I look among 9 crystals of space group I422 that contain lead for one with a density of states near the Fermi level of 0.50 states/eV per atom within 0.02 states/eV per atom, calculating each candidate in turn with PBE in GPAW. For each candidate, the volume per atom is available from earlier calculations:

```
candidate  volume per atom (Å³)
AuRhPb4                   24.75
NiAuPb4                   24.66
AuPdPb4                   25.60
HgRhPb4                   26.13
HgPtPb4                   27.05
AgAuPb4                   26.88
CoHgPb4                   26.12
CoAuPb4                   24.59
NiHgPb4                   26.18
```

I chose candidates with this in mind: among crystals of space group I422 that contain lead, earlier results show that the density of states near the Fermi level is mostly lower where the volume per atom is larger.

My first calculation is for CoHgPb4 and gives 0.89 states/eV per atom. To bring the value down, I pick HgPtPb4, with a larger volume per atom (27.05 Å³), and get 0.41 states/eV per atom. The last two results, joined by a straight line, suggest a volume per atom of about 26.88 Å³. I take AgAuPb4 (26.88 Å³) as the nearest candidate left and get 0.39 states/eV per atom. The result for AgAuPb4 moved away from the target, against the rule of thumb, so the volume per atom is not all that counts. I continue the search. To bring the value up, I pick NiHgPb4, with a smaller volume per atom (26.18 Å³), and get 0.51 states/eV per atom. This crystal meets the target of 0.50 states/eV per atom, which ends the search.